### A target mean nearest-neighbour distance among crystals of space group C2/c

We look for a mean nearest-neighbour distance of 2.74 Å, within 0.04 Å, among 14 crystals of space group C2/c. One crystal is calculated at a time. The method is PET-MAD-S 1.6, and the program is UPET.

The table below gives the known mean atomic mass of every candidate.

| candidate | mean atomic mass (u) |
|---|---|
| YNbO4 | 40.97 |
| HfTaVC3 | 74.40 |
| K2Sn2Se5 | 78.94 |
| Cd2As3I | 96.08 |
| Na4B2O5 | 17.60 |
| SiGe | 50.36 |
| ZrTa2C3 | 81.53 |
| Li2ZrO3 | 25.52 |
| Li2HfO3 | 40.06 |
| AlTlF4 | 51.23 |
| Li2TiO3 | 18.29 |
| BaN2 | 55.11 |
| Zn2As3I | 80.40 |
| CuAu2 | 152.50 |

Earlier results for crystals of space group C2/c show a trend. Those with a higher mean atomic mass mostly have a larger mean nearest-neighbour distance. This trend guides the choice of candidates. The first candidate is Li2TiO3. Its mean nearest-neighbour distance comes out as 1.99 Å. The value is too low. The next crystal, Cd2As3I, has a higher mean atomic mass of 96.08 u. The result is 2.60 Å. The value falls short of the target. The search moves to a higher mean atomic mass. CuAu2 has 152.50 u and gives 2.73 Å. This crystal meets the target. No further candidates were checked.